The question is at which pressure the density of Li8HfO6 (R-3) reaches 4.187 g/cm³, within 0.020 g/cm³. Calculations with PET-MAD-S 1.6 in UPET 0.3.1 answer it. Runs are possible only at the following settings: 0, 3, 6, 9 and 12 GPa.

A first run at 6 GPa gives 4.397 g/cm³. The last result was too high. It follows from physics that pressure raises the density. The search accordingly proceeds to 0 GPa. The run gives 4.174 g/cm³. The condition is fulfilled. No further runs are needed. By interpolation, the setting for exactly 4.187 g/cm³ is about 0.35 GPa.